Among 14 crystals that contain oxygen, we looked for one with a shear modulus of 58.0 GPa, within 3.0 GPa. The shear modulus was calculated with SevenNet-l3i5 in SevenNet, candidate by candidate. Earlier work had computed the volume per atom for all candidates. The values follow.

```
candidate           volume per atom (Å³)
TiSiO4 (R-3m)                       20.6
Zr2Hf3NO4 (R3m)                     12.3
VRuO4 (Cmmm)                        10.7
Sc2GaInSi4O14 (C2)                  11.7
Mg4ScNbO8 (I-4)                     13.9
TiMn2SnO6 (R3)                      11.9
Sr2CaMgC4O12 (Pm)                   12.2
Sc2Ti2O7 (Fd-3m)                    11.0
Ca2ZrHfO6 (P4/mmm)                  14.1
Mg3SO2 (P-3m1)                      12.5
Sc2CdSnO6 (P-6m2)                   13.6
YAlO3 (P3m1)                        12.6
HfTi2TaO8 (Pmmm)                    11.7
Zr2NbSiO8 (Cmmm)                    11.6
```

We relied on a trend seen in crystals that contain oxygen. Where the volume per atom was larger, the shear modulus was mostly lower. The next candidate was picked on that basis.

First came Sr2CaMgC4O12. Its shear modulus was 24.5 GPa.

That was too low. So a crystal with a smaller volume per atom came next: VRuO4, with 10.7 Å³. It gave 58.8 GPa.

This crystal met the target of 58.0 GPa. The search ended.